Calculations with PET-OMat-S in UPET 0.3.1, carried out for one candidate at a time, are used to find which of 11 crystals of space group Cm that contain gold has a Young's modulus of 131.5 GPa within 4.0 GPa. The volume per atom of every candidate is known from earlier calculations and is given in the following table.

```
candidate    volume per atom (Å³)
In4NiAg6Au                   18.8
Na2Au2GePb                   23.7
Au4AsP5                      19.9
Hf3TiZnAu                    19.3
KScAl2Au2                    22.3
Ni3Au2Sn2                    16.9
HfTi3ZnAu                    17.7
Cu2AuAsSe3S                  22.7
AlGa3Au2P6                   20.9
Al5Cu4Au                     14.8
In2AuSb3                     34.3
```

The choice of candidates rests on a trend seen in earlier results for crystals of space group Cm that contain gold, where a larger volume per atom mostly comes with a lower Young's modulus.

For the first candidate, Au4AsP5, the calculation gives 77.4 GPa.

The value lies below the target. The search therefore moves to Al5Cu4Au, with a smaller volume per atom of 14.8 Å³, and obtains 131.3 GPa.

The result matches the target of 131.5 GPa within the tolerance, so this is the crystal that was looked for.